Target: a volume per atom of 18.798 Å³, within 0.400 Å³, among 9 crystals of space group P2/m that contain silicon. Each candidate is calculated separately with PBEsol in VASP 6.6.1. Known mean atomic mass of the candidates:

| candidate | mean atomic mass (u) |
|---|---|
| HfCd4SiO8 | 56.0 |
| HfSiSn2O8 | 47.7 |
| SiGe2SnO8 | 35.0 |
| LaAlAu3Si | 130.8 |
| TiSi3O8 | 21.7 |
| Si3Pb | 72.9 |
| ZrSi3O8 | 25.3 |
| HfSi3O8 | 32.6 |
| ZrSi2GeO8 | 29.0 |

The selection uses a trend seen in earlier results for crystals of space group P2/m that contain silicon: a higher mean atomic mass mostly comes with a larger volume per atom. First, ZrSi2GeO8 is calculated, giving 9.430 Å³. The value is below the target. The next candidate, HfCd4SiO8, has a higher mean atomic mass (56.0 u) and gives 11.958 Å³. The straight line through the two latest results reaches the target near a mean atomic mass of 129.1 u. The nearest candidate left is LaAlAu3Si, at 130.8 u, which gives 19.029 Å³. This crystal satisfies the tolerance for the target value 18.798 Å³, which ends the search after three runs.